This search determined the pressure at which the mean nearest-neighbour distance of HfTi2Pb3O9 (Cmmm) equalled 2.1315 Å within 0.0010 Å, using BLYP in SIESTA 5.4.2. At no setting other than 0, 2, 4, 6 and 8 GPa was a run possible.

The run at 0 GPa came first and gave 2.1428 Å. It was known that pressure usually brings the atoms closer together. As the value was too high, 2 GPa was chosen next, and it gave 2.1374 Å. The straight line through the two most recent results crossed the target near 4.2 GPa. At 4 GPa, the nearest available setting, the result was 2.1318 Å. With 2.1318 Å at 4 GPa, the target of 2.1315 Å was met after three runs.